Locating a crystal of specified refractive index among crystals that contain titanium

Candidates are drawn from 14 crystals that contain titanium, and for each in turn the refractive index is calculated with PBE in VASP. The aim is a value of 2.364, within 0.010.

The minimum direct gap of each candidate is known from earlier calculations and is listed below.

| candidate | structure | minimum direct gap (eV) |
|---|---|---|
| HfTiO4 | I4_1/amd | 3.5 |
| Ti2SnPbO6 | P4mm | 2.2 |
| Ti2GePbO6 | I4mm | 2.6 |
| TiSiO4 | I-4 | 4.2 |
| ZrTiPb2O6 | Cm | 2.8 |
| Ba3Zr2TiO9 | P-3m1 | 2.7 |
| La2TiZnO6 | R-3 | 3.1 |
| TiSiN2O | Cm | 2.0 |
| BaSr2Ti2SnO9 | P3m1 | 2.6 |
| TiGeO3 | P4mm | 2.7 |
| TiGe2SnO6 | R3m | 1.8 |
| CaTiO3 | R3m | 3.1 |
| BaTiSO2 | Pm | 1.8 |
| BaSrTi2O6 | Fm-3m | 1.8 |

For crystals that contain titanium, earlier calculations indicate that the refractive index is mostly lower where the minimum direct gap is larger. The selection of candidates follows this trend. For BaSrTi2O6, the first candidate, the refractive index comes out at 2.562. The result exceeds the target. The next candidate is therefore Ti2GePbO6, whose minimum direct gap is larger at 2.6 eV, and it yields 2.396. The straight line through the two most recent results meets the target at a minimum direct gap of about 2.8 eV. Nearest of the rest is ZrTiPb2O6, at 2.8 eV, with a result of 2.502. The value for ZrTiPb2O6 departs from the target rather than approaching it, so the minimum direct gap is only a partial guide. With the result above the target, La2TiZnO6 follows, having a minimum direct gap of 3.1 eV, which is larger. Its result is 2.365. As the value meets the target of 2.364 within the tolerance, the search ends with this crystal.